## Screening of crystals of four elements for a target longitudinal speed of sound

Among 11 crystals of four elements, a crystal with a longitudinal speed of sound of 6.6 km/s, within 0.1 km/s, is sought. Candidates are calculated one after the other with MACE-MPA-0 in MACE. The table below lists the known mean atomic mass of each candidate.

```
candidate    structure  mean atomic mass (u)
TaPtIrW           Pmm2                 188.0
ScAlSb2O6          R3m                  41.1
LiGaPb2O6        P-31m                  58.7
Y2TaNbO8            P1                  48.3
CdPb2Se2S         Immm                 119.5
V2CoNiSi8         C2/m                  37.0
GaInAg2S4        I-42m                  66.1
Al3Ga4InO12      P-3m1                  33.3
MnFeNi4Pt2        C2/m                  92.0
Mg4ZnCdAs4          Pm                  57.5
ZrNbCrN3          Imm2                  46.4
```

The selection is guided by a trend seen in earlier results for crystals of four elements: where the mean atomic mass is higher, the longitudinal speed of sound is mostly lower.

A first calculation was made for CdPb2Se2S, giving 3.2 km/s. The value is too low. The search moves to a lower mean atomic mass. For Al3Ga4InO12, with 33.3 u, the result is 7.4 km/s. The linear estimate based on the last two results is a mean atomic mass of about 49.7 u. Since Y2TaNbO8, with 48.3 u, comes nearest among the remaining candidates, it was chosen, and 6.1 km/s was found. A linear estimate from the last two results places the target near a mean atomic mass of 42.5 u. The closest remaining candidate is ScAlSb2O6, at 41.1 u, for which 5.3 km/s was obtained. The result for ScAlSb2O6 moved away from the target, against the rule of thumb, so the mean atomic mass is evidently not all that counts. The search was continued. Since the result was too low, V2CoNiSi8 was chosen next for its lower mean atomic mass of 37.0 u. A value of 6.6 km/s was obtained. With this result, the crystal sought is identified, and the search is stopped.